Screening crystals that contain oxygen for a target mean nearest-neighbour distance

Among 11 crystals that contain oxygen, which reaches a mean nearest-neighbour distance of 2.092 Å to within 0.020 Å? Unnamed-code calculations with PBEsol, one candidate at a time, will tell. The mean atomic mass of each candidate is already known:

<table>
<tr><th>candidate</th><th>structure</th><th>mean atomic mass (u)</th></tr>
<tr><td>Cd4SiGeO8</td><td>I-4</td><td>48</td></tr>
<tr><td>Mg3Zn2CdO6</td><td>P31m</td><td>34</td></tr>
<tr><td>LaVO4</td><td>I4_1/a</td><td>42</td></tr>
<tr><td>IrRuO4</td><td>I4_1md</td><td>60</td></tr>
<tr><td>W2S5O</td><td>C2/m</td><td>68</td></tr>
<tr><td>SrAl2SnO6</td><td>I-42m</td><td>36</td></tr>
<tr><td>HfSiSn2O8</td><td>Cmmm</td><td>48</td></tr>
<tr><td>Sr2Ca2Bi2O</td><td>Imm2</td><td>98</td></tr>
<tr><td>ScBi3Se2O4</td><td>Amm2</td><td>89</td></tr>
<tr><td>YTlO3</td><td>R32</td><td>68</td></tr>
<tr><td>Ba2LiReO6</td><td>Fm-3m</td><td>56</td></tr>
</table>

Earlier results for crystals that contain oxygen show that those with a higher mean atomic mass mostly have a larger mean nearest-neighbour distance. This guides the choice of candidates. First run: SrAl2SnO6, giving 1.980 Å. Since that is too low, Cd4SiGeO8, with a higher mean atomic mass of 48 u, is next. Result: 1.847 Å. The result for Cd4SiGeO8 moved away from the target, against the rule of thumb, so the mean atomic mass is not all that matters. Since that is too low, W2S5O, with a higher mean atomic mass of 68 u, is next. Result: 2.105 Å. This is the crystal that was looked for. Total: three runs.